We seek the biaxial strain in the (001) plane that brings the in-plane stress of MnFe3Ni4 (P2/m) to 4.3 GPa, within 0.6 GPa, using PBEsol calculations in VASP 6.6.1. Restriction: the setting is limited to -1.5, -0.75, +0.75 and +1.5 %.

Run 1 (-1.5 %): -7.0 GPa.

The value so far is too low. Since more stretching needs more tensile stress, the next setting is -0.75 %, on the side this indicates. It gives -3.3 GPa.

A straight line through the last two runs reaches the target at about +0.79 %. The nearest available setting is +0.75 %, which gives 3.1 GPa.

Continuing in the same direction, to +1.5 %: 5.9 GPa.

The available settings do not reach 4.3 GPa within the tolerance. The bracketing neighbours are +0.75 % and +1.5 %, and the closer of the two is +0.75 %, with 3.1 GPa. Joining the two results by a straight line, the target corresponds to about +1.07 %.